At which biaxial strain in the (001) plane does the density of AlGa2Sb2As (Imm2) come to 5.17 g/cm³, within 0.01 g/cm³? Calculations with MS2, carried out in VASP, are used to answer this. Calculations can be carried out only at the following settings: -3, -2, -1 and 0 %.

The initial calculation at 0 % yields 5.06 g/cm³. The current value is too low. It is known that stretching a crystal usually lowers its density, so the search continues with -2 %, which yields 5.17 g/cm³. The target is thus met within the tolerance, and the search concludes after two runs.